The aim is the biaxial strain in the (0001) plane giving ScInO3 (R-3) an in-plane stress of -2.93 GPa, within 0.30 GPa, found by MACE-MPA-0 calculations in MACE. The runs are restricted to -1, -0.5, +0.5 and +1 %.

The first run, at +1 %, gives 3.00 GPa. The result is too high, and because more stretching needs more tensile stress, the correction points toward +0.5 %. The run there gives 1.51 GPa.

By a straight line through the two latest runs, the target lies at about -0.99 %, so -1 % is next, giving -3.04 GPa. This meets the target within the tolerance and concludes the search.

All runs are summarized below in the order in which they were carried out.

| strain (%) | in-plane stress (GPa) |
|---|---|
| 1 | 3.00 |
| 0.5 | 1.51 |
| -1 | -3.04 |